# Which share of Ti replaced by Zr brings TiN (rock salt) to the set shear modulus

For TiN (rock salt), the share of Ti replaced by Zr is varied until the shear modulus is 185 GPa within 2 GPa. Each run is a PBEsol calculation in VASP 6.6.1. Calculations are available at 0, 25, 50, 75 and 100 % and at no other settings.

Run one is at 50 % and gives 173 GPa. Too low, with no direction known from one run. Second run at 0 %: 205 GPa. Drawing a straight line through the last two results puts the target near 31 %. Next run at 25 %, the nearest available, gives 185 GPa. Target reached within the tolerance after three runs, so no further runs are needed.